# Finding the pressure that gives HfW3Mo2N6 (P-3m1) the wanted density

At which pressure does the density of HfW3Mo2N6 (P-3m1) reach 14.117 g/cm³, within 0.050 g/cm³? I ran PBEsol calculations in VASP 6.6.1 to find out. For this check, the available settings are 0, 4, 8 and 16 GPa, so the answer has to come from one of those.

First run at 0 GPa: 13.723 g/cm³.

The value so far is too low. Since pressure raises the density, the next run goes to 8 GPa, which gives 14.009 g/cm³.

The last step went the right way but not far enough, so next is 16 GPa, further on. It gives 14.278 g/cm³.

Between 8 GPa and 16 GPa there is no other setting, and the target of 14.117 g/cm³ sits between their results. Neither is within the tolerance. The nearer one is 8 GPa, giving 14.009 g/cm³. Drawing a straight line between the two gives about 11.2 GPa for the target.